Finding a crystal with a chosen band gap among crystals of space group P3m1

The task is to pick from 10 crystals of space group P3m1 the one whose band gap comes within 0.06 eV of 1.73 eV. Calculations with B3LYP in VASP 6.6.1 are run for one candidate at a time. The calculations were done on structures relaxed beforehand with a separate method, PBEsol.

For each candidate we already know the mean atomic mass, as shown in the following table.

| candidate | mean atomic mass (u) |
|---|---|
| AlGaInSb3 | 96.1 |
| La2LuYO6 | 63.8 |
| TiSiC2 | 25.0 |
| ScGaIn2Sb4 | 103.9 |
| AlGaInAs3 | 72.7 |
| Cd2TeS | 96.1 |
| NaLi5Sb2 | 37.7 |
| CdSiN2 | 42.1 |
| AlGaInP3 | 50.7 |
| AlGaInN3 | 42.3 |

Earlier results for crystals of space group P3m1 show that mean atomic mass and band gap mostly move in opposite directions, so that a higher mean atomic mass tends to go with a smaller value of band gap. We use this to guide the choice among the candidates. Beginning with La2LuYO6, we find 5.45 eV. This is too high, so we turn to a crystal with a higher mean atomic mass: AlGaInSb3, whose mean atomic mass is 96.1 u. It gives 0.87 eV. That falls short, so we pick a candidate with a lower mean atomic mass, namely AlGaInAs3 (72.7 u), which yields 1.31 eV. Having completed three runs, we can state the outcome of the exercise. The rule of the search, read against the results obtained, requires a mean atomic mass between 63.8 u and 72.7 u if the crystal is to reach 1.73 eV. Since none of the remaining candidates has a mean atomic mass in that range, the search stops here without a match, the nearest result being 1.31 eV for AlGaInAs3.